# Matching a bulk modulus specification within crystals that contain tin

This memo reports a search among 12 crystals that contain tin for one with a bulk modulus of 58.2 GPa, to within 5.0 GPa. Candidates are calculated one after another with GFN1-xTB using tblite. For each candidate, the mean nearest-neighbour distance is already known from earlier calculations:

<table>
<tr><th>candidate</th><th>structure</th><th>mean nearest-neighbour distance (Å)</th></tr>
<tr><td>SiGeSn3</td><td>R3m</td><td>2.587</td></tr>
<tr><td>Si5Sn</td><td>P2_1/m</td><td>2.422</td></tr>
<tr><td>Si3Ge5Sn2C10</td><td>C2</td><td>1.961</td></tr>
<tr><td>Si3Ge3Sn2</td><td>P3m1</td><td>2.502</td></tr>
<tr><td>Si2Ge4SnPb</td><td>Fmm2</td><td>2.535</td></tr>
<tr><td>Si2Ge3Sn6Pb</td><td>C2</td><td>2.640</td></tr>
<tr><td>Si3Sn7</td><td>R3m</td><td>2.628</td></tr>
<tr><td>Si7Sn</td><td>I-42m</td><td>2.427</td></tr>
<tr><td>Si5GeSn2</td><td>R3m</td><td>2.447</td></tr>
<tr><td>Si2Ge3Sn</td><td>C222</td><td>2.480</td></tr>
<tr><td>SiGe2Sn3</td><td>Imm2</td><td>2.589</td></tr>
<tr><td>Si4SnC5</td><td>Imm2</td><td>1.923</td></tr>
</table>

Guided by earlier results for crystals that contain tin, where a larger mean nearest-neighbour distance mostly came with a lower bulk modulus, the search picks candidates accordingly. The first candidate is Si2Ge3Sn, and its bulk modulus comes out as 73.8 GPa. Next, Si2Ge4SnPb, picked for its larger mean nearest-neighbour distance of 2.535 Å because the last value was too high. It returns 65.4 GPa. Linear estimate from the last two results: a mean nearest-neighbour distance of about 2.582 Å. The closest candidate left is SiGeSn3, at 2.587 Å, which yields 63.7 GPa. The value is above target. A larger mean nearest-neighbour distance should help, so Si3Sn7 (mean nearest-neighbour distance 2.628 Å) was run next and gives 60.8 GPa. The crystal meets the requirement, so no further candidates are checked. Total: four runs.